## Which isotropic strain gives CdGa2Se4 (I-4) the wanted shortest interatomic distance

Question: for which isotropic strain is the shortest interatomic distance of CdGa2Se4 (I-4) equal to 2.384 Å, within 0.002 Å? I settle it with calculations at the PBEsol level in the unnamed code. Runs are only possible at -3, -2.25, -1.5, -0.75 and 0 %.

A first run at 0 % yields 2.422 Å.
The result is too high. I know that stretching the lattice lengthens the bonds, so the next setting is -1.5 %. It gives 2.403 Å.
A straight line through the last two runs reaches the target at about -3.00 %. The nearest available setting is -3 %, which gives 2.384 Å.
With this I have met the target of 2.384 Å after three runs.